# Tuning the mean nearest-neighbour distance of Nb2AsP (Imm2) through the strain along [001] under uniaxial stress

The aim is to find the strain along [001] under uniaxial stress at which Nb2AsP (Imm2) has a mean nearest-neighbour distance of 2.569 Å, to within 0.001 Å. Each run uses SevenNet-0 in SevenNet 0.13.0. No setting other than -1, 0, +1 and +2 % is available for a run.

Run one is made at 0 % and gives 2.572 Å. The value so far is too high. Since stretching a crystal usually moves its atoms apart, the next setting is −1 %. It gives 2.569 Å. This meets the tolerance. The search is complete.